In this example we had 12 crystals of space group P-6m2 that contain sulfur and wanted to find one with a density of 4.8 g/cm³, within 0.1 g/cm³. We calculated the density with PBE+D3(BJ) in VASP, one candidate at a time. The table below lists the mean atomic mass of each candidate, which was already known before the search.

```
candidate  mean atomic mass (u)
CdPbSeS                   107.7
In4Se3S                    91.0
ReWS4                      83.0
WMoSe2S2                   83.6
TaMo3S8                    60.4
TaMoSe2S2                  83.2
VNiS4                      39.6
VAlS4                      34.4
NbMo3S8                    53.1
Sn2SeS3                    68.8
ReMo3S8                    60.9
ReMo2SnS8                  62.8
```

Our choice was guided by earlier results for crystals of space group P-6m2 that contain sulfur. In those, a higher mean atomic mass had mostly come with a higher density. Our first calculation was for TaMo3S8, which gave 5.7 g/cm³. This was too high, so next we chose a crystal with a lower mean atomic mass: NbMo3S8, whose mean atomic mass is 53.1 u. It gave 5.0 g/cm³. Too high. We moved to a crystal with a lower mean atomic mass and chose VNiS4, at 39.6 u. Its result was 4.1 g/cm³. After three runs, the search ended without finding the crystal. The results, together with the rule we followed, put its mean atomic mass between 39.6 u and 53.1 u. None of the remaining candidates lay in that window. The nearest value we obtained was 5.0 g/cm³, for NbMo3S8.